Find the thickness of a film with (100) faces at which Sc3Al2N5 (C2/m) has a mean nearest-neighbour distance of 1.95 Å, within 0.01 Å. The runs use PBEsol in Quantum ESPRESSO. Runs are possible only at 4.4, 8.8, 13.2 and 17.6 Å.

We begin at 13.2 Å and obtain 2.03 Å. Too high. A single run does not tell the direction, so we try 8.8 Å as well and get 1.99 Å. Still short of the target in the right direction, we move further to 4.4 Å. It yields 1.95 Å. This is within the tolerance, and the search stops here, after three runs.